Target: a band gap of 0.79 eV for NaS (P-62m), within 0.01 eV. To get there, the biaxial strain in the (0001) plane is changed and each run is calculated in GPAW with PBE. We can set up runs at -2, -1, 0, +1 and +2 % and at no other setting.

The first setting tried is 0 %, which gives 0.82 eV. Too high so far, and one run does not show which way to go. A second run at -2 % gives 0.76 eV. Straight-line estimate: -1.0 %. The run at -1 %, nearest to it, yields 0.79 eV. That is within the tolerance of the target, so the search stops here.